Screening of crystals of space group Pmmm that contain silicon with respect to longitudinal speed of sound

For a set of 8 crystals of space group Pmmm that contain silicon, a candidate with a longitudinal speed of sound of 6.1 km/s, within 0.1 km/s, was sought. The calculations were performed with VASP 6.6.1 and PBE, one candidate at a time. The following table lists the candidates together with their mean nearest-neighbour distance, taken from earlier calculations.

| candidate | mean nearest-neighbour distance (Å) |
|---|---|
| NbVSi2 | 2.554 |
| SiGe2SnO8 | 1.889 |
| HfWSiGe | 2.663 |
| HfSiGeSnO8 | 1.945 |
| TiVSi2 | 2.553 |
| SiGeSn2O8 | 1.902 |
| HfVSi2 | 2.634 |
| Hf4SiGeSn2O16 | 1.960 |

For crystals of space group Pmmm that contain silicon, earlier results indicate that the longitudinal speed of sound is mostly lower when the mean nearest-neighbour distance is larger. This relation was applied in selecting the candidates.

1. Initially, SiGeSn2O8 was calculated, and its longitudinal speed of sound was found to be 7.4 km/s.
2. The result lay above the target. Accordingly, a candidate with a larger mean nearest-neighbour distance was selected, namely TiVSi2 (2.553 Å), which gave 6.9 km/s.
3. Since the value exceeded the target, HfVSi2, with a larger mean nearest-neighbour distance of 2.634 Å, was calculated next, yielding 5.3 km/s.
4. According to a linear estimate, the target corresponded to a mean nearest-neighbour distance of about 2.594 Å. The next candidate was NbVSi2 (2.554 Å), which gave 6.8 km/s.

The search did not yield the wanted crystal. According to the rule followed and the results collected, its mean nearest-neighbour distance should lie between 2.554 Å and 2.634 Å. No candidate that remains untried has a mean nearest-neighbour distance in this interval. The closest result was obtained for NbVSi2, for which 6.8 km/s was computed.